Here we search for the biaxial strain in the (0001) plane that gives AlGa2InO6 (R3) a mean nearest-neighbour distance of 1.960 Å, with a tolerance of 0.001 Å, by running PBE calculations in VASP. Runs are available at -1, -0.5, 0, +0.5 and +1 % and at no other settings.

Our starting point is 0 %, which gives 1.953 Å. The value so far is too low. We know that stretching a crystal usually moves its atoms apart, so the next setting to try is +0.5 %. It gives 1.958 Å. That was a step the right way but too small. Going on to +1 % gives 1.964 Å. The search ends without a match. The settings +0.5 % and +1 % sit next to each other, and the target of 1.960 Å falls between their results, yet both miss the tolerance. Of the two, +0.5 % comes closest with 1.958 Å. If we draw a straight line between the two results, it meets the target at roughly +0.67 %.